### How the band gap of GeSnSe4 (single layer) depends on share of Se replaced by S

We want the share of Se replaced by S at which GeSnSe4 (single layer) has a band gap of 0.476 eV, give or take 0.020 eV. I used PBE+D3+SOC in SIESTA 5.4.2 to find it. Before these calculations, the structures were relaxed with PBEsol. The runs are limited to 0, 37.5, 50, 87.5 and 100 %.

At 0 %, the first result is 0.392 eV. My first run sat at the very end of the available settings. Its value came out too low. So the search can only move in one direction. I ran 50 % next. The result is 0.542 eV. The linear estimate from the last two runs is about 28 %. I used 37.5 %, the closest setting, and got 0.482 eV. This is close enough to 0.476 eV. The search ends after three runs.